Tuning the density of Zr3HfO8 (P-4m2) by biaxial strain in the (001) plane

At which biaxial strain in the (001) plane does Zr3HfO8 (P-4m2) have a density of 7.022 g/cm³, to within 0.020 g/cm³? We address this with PW91 calculations in SIESTA. Calculations could be carried out at -0.8, 0, +0.8 and +1.6 % and at no other settings.

The starting point is 0 %. It gives 6.975 g/cm³.
The value obtained so far is too low. Since stretching a crystal usually lowers its density, the search moves to -0.8 %. This run gives 7.064 g/cm³.
No setting meets the target of 7.022 g/cm³. The neighbouring settings -0.8 % and 0 % give results on either side of it, but neither lies within the tolerance. The closer of the two is -0.8 %, with 7.064 g/cm³. A straight line between the two results reaches the target at about -0.42 %.